## Screening crystals that contain sulfur by maximum zone-centre phonon frequency without LO shift

The aim is to find, among 11 crystals that contain sulfur, a crystal whose maximum zone-centre phonon frequency without LO shift comes to 216.2 cm⁻¹ within 10.0 cm⁻¹. The maximum zone-centre phonon frequency without LO shift of one candidate at a time is calculated with PBEsol in VASP 6.6.1. For each candidate, the bulk modulus is already available from earlier calculations and is collected in the table that follows.

```
candidate,structure,bulk modulus (GPa)
Zn4TeSe2S,P-42m,63.68
FeS2,Pnnm,173.77
Ca2MgSO6,Fm-3m,160.91
SrS,rock salt,53.22
Cd3HgTe2S2,P3m1,48.40
HfS2,Fd-3m,46.04
CdS,P6_3mc,61.88
AlCuSeS,Pmm2,82.15
GaInCu2S4,I-42m,81.93
AlCd2AgS4,I-42m,67.07
Cd4TeS3,P3m1,54.23
```

For crystals that contain sulfur, earlier results show that the bulk modulus and the maximum zone-centre phonon frequency without LO shift mostly rise together, with a higher bulk modulus usually meaning a higher maximum zone-centre phonon frequency without LO shift. This pattern guided which candidates were tried.

For SrS, the first crystal tried, the result is 185.1 cm⁻¹.

That result is too low, so the next candidate is a crystal with a higher bulk modulus: CdS, whose bulk modulus is 61.88 GPa. It gives 296.8 cm⁻¹.

A linear estimate from the last two results suggests a bulk modulus of about 55.63 GPa. Among the crystals not yet calculated, Cd4TeS3 is the closest, at 54.23 GPa, and its result is 289.6 cm⁻¹.

The search ended after three runs without a match. Taken together, the results so far and the rule that guided the search point to a crystal with a bulk modulus between 53.22 GPa and 54.23 GPa, but none of the untried candidates falls in that range. The closest result was that of SrS, at 185.1 cm⁻¹.